Using PET-MAD-S 1.6 in UPET, I searched for the strain along [0001] under uniaxial stress at which the mean nearest-neighbour distance of Ge6SnC (P3m1) equals 2.305 Å, within a tolerance of 0.001 Å. Only the settings 0, +1, +2 and +3 % can be run, and no values in between.

A first run at +3 % gave a value of 2.309 Å. With the result too high, I relied on the fact that stretching a crystal usually moves its atoms apart. That points towards +1 %, which gave 2.301 Å.

A linear estimate from the last two runs places the target at about +2.0 %. I ran the nearest available setting, +2 %, and obtained 2.305 Å. As this is within the tolerance, no further runs were needed. The search took three runs in total.

I have collected all of these runs in the following table, in chronological order.

| strain (%) | mean nearest-neighbour distance (Å) |
|---|---|
| 3 | 2.309 |
| 1 | 2.301 |
| 2 | 2.305 |